This section looks for the strain along [010] under uniaxial stress that gives AlCo2Bi (P2_1) a transverse strain of 0.37 %, within 0.04 %. All runs use PET-MAD-S 1.6 in UPET. Calculations are available only at -1, -0.5, +0.5 and +1 %.

The search starts at +0.5 %. The result is -0.20 %.

A result that is too low calls for a change of setting. The change is chosen because a crystal that is stretched in one direction usually shrinks across it. -1 % is taken next. It yields 0.35 %. This value is close enough to the target. The search is complete.